# Share of S replaced by Te as a control on the mean nearest-neighbour distance of GeS (rock salt)

The task was to find the share of S replaced by Te that brought the mean nearest-neighbour distance of GeS (rock salt) to 2.8729 Å, within 0.0100 Å. Calculations were done with PBE in GPAW. The available runs covered 0, 25, 50, 75 and 100 % and no other settings.

At 75 %, the first result was 2.9413 Å. The value was above the target, and the direction was not yet known, so we tried 25 % next. This gave 2.8041 Å.

A straight line through the last two runs reached the target at about 50 %. The nearest available setting was 50 %, which gave 2.8773 Å. That result lay close enough to the target of 2.8729 Å, so no further runs were made.